### The band gap of GeTe (R3m) as a function of strain along [1-100] under uniaxial stress

We want to find the strain along [1-100] under uniaxial stress at which GeTe (R3m) has a band gap of 1.085 eV, to within 0.020 eV. The calculations use PBEsol0 in PySCF. The crystal structures had been relaxed beforehand, using r2SCAN. Keep in mind that the runs are limited to -3, -2, -1 and 0 %.

The first run, at 0 %, gives 1.333 eV.
We started at the edge of the range and landed too high. From here the search can only go one way, so we try -2 %. This gives 1.091 eV.
This is within the tolerance, and no further runs are needed.